### Search among crystals that contain arsenic for a target band gap

The question is which of 9 crystals that contain arsenic has a band gap of 1.212 eV, within 0.050 eV. The band gap is calculated with PBE in GPAW 26.7.0, one candidate at a time. The geometries come from a prior relaxation with PBEsol.

The following table gives each candidate with its mean atomic mass, known beforehand.

| candidate | mean atomic mass (u) |
|---|---|
| RbKY2Cd2As4 (Cm) | 82.69 |
| NiAs2O6 (P-31m) | 33.84 |
| AgAsO2 (C2) | 53.70 |
| Ga3As2N (Cmc2_1) | 62.17 |
| Ga5As2P3 (Imm2) | 59.14 |
| PbAsO3 (Fm-3m) | 66.02 |
| CeIrAs (P6_3/mmc) | 135.75 |
| In3As2P (P6_3mc) | 87.55 |
| Ga2InAs3 (C222_1) | 79.84 |

For crystals that contain arsenic, earlier results link the mean atomic mass to the band gap. A higher mean atomic mass mostly means a smaller band gap. Candidates are chosen accordingly.

RbKY2Cd2As4 is calculated first. It gives 0.771 eV. The value lies below the target. So the next candidate should have a lower mean atomic mass. PbAsO3 is chosen, at 66.02 u. Its result is 0.552 eV. The step to PbAsO3 went the wrong way. The mean atomic mass is therefore not the only factor. Since the value is too low, NiAs2O6 follows. Its mean atomic mass of 33.84 u is lower. The calculation gives 1.228 eV. This is the crystal looked for. The search concludes.